I wanted to find the pressure at which Ti2Fe4SnC (P4/mmm) has a lattice parameter c of 5.696 Å (tolerance 0.003 Å), so I ran the unnamed code with LDA at several settings. Any run I do has to be at one of 0, 2.5, 5 and 10 GPa, as no other settings are possible.

I began with 0 GPa, which gave 5.735 Å.

The last result was too high, and since pressure usually shortens the lattice parameters, 5 GPa was the sensible next setting. That run gave 5.698 Å.

That falls within the tolerance, so I did not need further runs. It took two runs in all.